At which biaxial strain in the (0001) plane does HfCu2P2 (P-3m1) have a volume per atom of 14.776 Å³, to within 0.010 Å³? We address this with PET-OMAD-S calculations in UPET 0.3.1. Runs were possible only at the settings -1.5, -1, -0.5 and 0 %.

Run one is at −1.5 %, with a result of 14.602 Å³.

The result so far is too low. It is known that stretching a crystal usually gives it more volume. The next run therefore uses −0.5 %. It gives 14.770 Å³. The run at −0.5 % gives 14.770 Å³, which is close enough to 14.776 Å³. This concludes the search.